Sought: a crystal among 11 crystals that contain oxygen with a refractive index of 2.23, to within 0.02. Calculations use r2SCAN+D3(BJ)-ATM in the unnamed plane-wave code, one candidate after another. Each candidate's minimum direct gap is known from earlier calculations and appears in the following table.

| candidate | minimum direct gap (eV) |
|---|---|
| Zn2SiSnO6 (R3) | 2.9 |
| CdGeO3 (R-3) | 2.5 |
| KNbO3 (P4mm) | 2.9 |
| SrTiO3 (P4mm) | 2.7 |
| SrCaTi2O6 (I-42m) | 2.6 |
| Ba2TaAlO6 (Fm-3m) | 4.1 |
| BaO2 (I4/mmm) | 2.7 |
| YV2GaO8 (I-4) | 2.3 |
| NbAlO4 (Pbcn) | 3.3 |
| HfGeO4 (F-43m) | 5.2 |
| Zr2SiGeO8 (I-4m2) | 5.5 |

The choice rests on earlier results for crystals that contain oxygen, in which a larger minimum direct gap mostly comes with a lower refractive index.

YV2GaO8 comes first. Its refractive index is 2.32. The result is too high. Next is SrTiO3, whose minimum direct gap is larger at 2.7 eV, and it gives 2.36. The result for SrTiO3 moved away from the target, against the rule of thumb, so minimum direct gap is not all that counts. The search goes on. Since the value is too high, NbAlO4 follows, with its larger minimum direct gap of 3.3 eV. The result is 2.24. This crystal meets the target within the tolerance, which ends the search.